## A target energy above the bulk among sheets that contain hafnium

Which of 10 sheets that contain hafnium has an energy above the bulk of 0.430 J/m², within 0.004 J/m²? We calculate the energy above the bulk for one candidate at a time with MACE-MPA-0+D3(BJ) in MACE.

From earlier calculations, we have the following values of mean nearest-neighbour distance for the candidates.

```json
[
  {"candidate": "Hf2TiS6", "form": "2 layers", "mean nearest-neighbour distance (Å)": 2.4744},
  {"candidate": "ZrHf2TiBr4N4", "form": "2 layers", "mean nearest-neighbour distance (Å)": 2.2796},
  {"candidate": "HfSn3S8", "form": "single layer", "mean nearest-neighbour distance (Å)": 2.5766},
  {"candidate": "Hf3Se2S4", "form": "2 layers", "mean nearest-neighbour distance (Å)": 2.5601},
  {"candidate": "Hf4TiSnS12", "form": "single layer", "mean nearest-neighbour distance (Å)": 2.5079},
  {"candidate": "ZrHf4S10", "form": "single layer", "mean nearest-neighbour distance (Å)": 2.5407},
  {"candidate": "ZrHfN2Cl2", "form": "2 layers", "mean nearest-neighbour distance (Å)": 2.3352},
  {"candidate": "HfSeS", "form": "single layer", "mean nearest-neighbour distance (Å)": 2.5856},
  {"candidate": "ZrHf2TiS8", "form": "2 layers", "mean nearest-neighbour distance (Å)": 2.4943},
  {"candidate": "HfPtSe3S", "form": "2 layers", "mean nearest-neighbour distance (Å)": 2.5027}
]
```

The choice is guided by earlier results for sheets that contain hafnium: those whose mean nearest-neighbour distance is larger mostly have an energy above the bulk that is higher. We begin with Hf4TiSnS12, whose energy above the bulk comes out as 0.400 J/m². With the result below the target, we try ZrHf4S10, whose mean nearest-neighbour distance of 2.5407 Å is larger. Its result is 0.398 J/m². This moves away from the target despite the rule of thumb, a reminder that the mean nearest-neighbour distance is only a rough guide. We continue with ZrHf4S10 set aside. Since the result is below the target, the next candidate should have a larger mean nearest-neighbour distance. We pick HfSn3S8 (2.5766 Å), which gives 0.415 J/m². The last result is too low, which points to a crystal with a larger mean nearest-neighbour distance. For HfSeS, with 2.5856 Å, we get 0.431 J/m². That settles it: this is the crystal the search set out to find.